Sought is the one among 8 crystals of space group Fmm2 whose formation energy equals -0.432 eV/atom within 0.020 eV/atom. Each candidate is calculated in turn with PBEsol using CP2K 2026.2.

For each candidate, the table gives the known mean atomic mass.

```
candidate      mean atomic mass (u)
Hg2Pb2Te3Se                  159.67
MgZnCd2Se2S2                  67.07
Cs4Si3S3                      71.21
Li6Zn2Pt6GeSn                 95.89
Cs4Si3Se3                     85.28
Cs4Si3Te3                     99.87
SiSn3                         96.05
AlGaAsP                       50.65
```

Earlier results for crystals of space group Fmm2 show that those with a higher mean atomic mass mostly also have a higher formation energy. This guides the choice of candidates.

For Cs4Si3Se3, the first candidate, the result is -0.475 eV/atom.

With the value below the target, Li6Zn2Pt6GeSn is tried next for its higher mean atomic mass of 95.89 u. The result is -0.421 eV/atom.

The target of -0.432 eV/atom is met within the tolerance by this crystal, and no further candidates are needed.